Search for the biaxial strain in the (110) plane that gives AlP (zinc blende) a target band gap

At which biaxial strain in the (110) plane does AlP (zinc blende) have a band gap of 1.511 eV? A deviation of up to 0.020 eV is accepted. The search uses PBE calculations run in VASP 6.6.1. The set of accessible settings is limited to -3, -2, -1 and 0 %.

A first run at 0 % gives 1.628 eV.

Step one took the extreme setting. The value came out too high. This leaves settings on a single side. -2 % is chosen next. The result is 1.336 eV.

Drawing a straight line through the last two runs puts the target at about -0.8 %. The run is made at -1 %, as close as possible. It gives 1.503 eV.

This value is within the tolerance around the target of 1.511 eV. The search is complete after three runs.